Which of the films that contain selenium has the electron affinity we want?

Among 12 films that contain selenium, which one has an electron affinity of 3.73 eV, within 0.06 eV? I find out with PBE calculations in the unnamed plane-wave code, one crystal at a time.

Earlier calculations give the band gap for each candidate, as listed here.

```
candidate             crystal structure    film  band gap (eV)
LiSbSe2(010)                     P2_1/m  11.5 Å           0.45
Pb2SeS(110)                        P4mm  12.3 Å           1.21
Mg2Cd2TeSe3(11-20)                 P3m1   6.6 Å           2.04
Cd5Se2S3(010)                        Cm   4.3 Å           2.01
Mg2Zn3SnSe3S3(10-10)               P31m   6.0 Å           1.37
ZnSe(11-20)                    wurtzite   6.1 Å           2.24
Mg5TeSe3S(100)                     Imm2   4.3 Å           2.49
Zn3CdSe2S2(11-20)                  P3m1   6.0 Å           2.06
CdSe(11-20)                   NiAs type  10.2 Å           0.74
LuYSe2F2(11-20)                    R-3m   8.1 Å           2.25
CdHg4TeSe4(010)                    Imm2   6.7 Å           0.60
Mg6Te2SeS3(10-10)                  P31m   6.4 Å           2.65
```

Among films that contain selenium, earlier results show that a larger band gap mostly comes with a smaller electron affinity. So I use the band gap to decide which candidate to try.

For CdHg4TeSe4(010), the first candidate, I get an electron affinity of 4.57 eV. The result is above the target. I therefore choose Cd5Se2S3(010), with a larger band gap of 2.01 eV, and get 3.89 eV. By a straight line through the two latest results, the target should lie at a band gap near 2.34 eV. The remaining crystal closest to this is LuYSe2F2(11-20) (2.25 eV). Its result is 3.01 eV. From a linear estimate through the last two results, I expect the target near a band gap of 2.05 eV. The closest remaining candidate is Mg2Cd2TeSe3(11-20), at 2.04 eV. It yields 3.79 eV. This is the crystal I was after, which ends the search.